At which biaxial strain in the (10-10) plane does the minimum optical phonon frequency of PdSb (NiAs type) reach 65.3 cm⁻¹? We allow a tolerance of 0.4 cm⁻¹ and find the answer with MACE-MPA-0 calculations in MACE. It helps to know from the start that runs are possible only at 0, +1.5, +3 and +4.5 % and at no setting in between.

As a starting point we choose 0 %, and the calculation gives 72.1 cm⁻¹. With +1.5 %, the next run gives 68.2 cm⁻¹. We chose this setting because the first run, made at one end of the range, gave a value that was too high, which leaves only the settings on one side. The last two runs define a straight line, and that line reaches the target near +2.6 %. The closest setting on offer is +3 %. It gives 65.2 cm⁻¹. This is close enough to the target of 65.3 cm⁻¹, so the search ends after three runs.